Here the search runs over 12 crystals of three elements: the aim is a minimum direct gap of 0.6 eV, within 0.1 eV, and each candidate is calculated on its own with rev-vdW-DF2 in CP2K. The structures used here come from an earlier relaxation with PBE, a different method from the one used for the values. The candidates and their known values of mean atomic mass are these:

```
candidate                  mean atomic mass (u)
Li6BrF5 (P2/m)                               18
Zr3GeO8 (I-42m)                              40
Rb2NiTe2 (Immm)                              97
LiAuO (I4/mmm)                               73
Ge3Sn3N8 (R3)                                49
Sc4InN5 (Immm)                               36
MgTi2O5 (Cmcm)                               25
HfSi5N8 (Pm)                                 31
BaAgF3 (cubic perovskite)                    60
Si3GeO8 (P-4m2)                              24
ZrSi5C6 (R3)                                 25
SiGe3O8 (C2/m)                               31
```

The choice is guided by what earlier results show for crystals of three elements: those with a higher mean atomic mass mostly have a smaller minimum direct gap.

We start with Si3GeO8, which gives 4.6 eV. To bring the value down, the next choice has a higher mean atomic mass: Rb2NiTe2, at 97 u, giving 0.6 eV. This is the crystal being sought, so the search ends here.